Finding the biaxial strain in the (010) plane that gives BaCaAl7Ga (P2) a target volume per atom

The aim of this search is to find the biaxial strain in the (010) plane at which the volume per atom of BaCaAl7Ga (P2) reaches 22.213 Å³, within 0.030 Å³. The question is answered with SevenNet-l3i5 calculations in SevenNet 0.13.0. Runs can be carried out only at -2, -1, 0, +1 and +2 %, so the answer has to be found among these settings.

At 0 %, the first run gives a value of 22.523 Å³. Stretching a crystal usually gives it more volume, as is known from physics. With the current value too high, this fixes the side on which the next setting lies, and -2 % was therefore run. Its result was 22.203 Å³. With this result the target of 22.213 Å³ is met within the tolerance, and the search ends. An interpolation between the calculated points suggests that the value of 22.213 Å³ itself corresponds to about -1.94 %.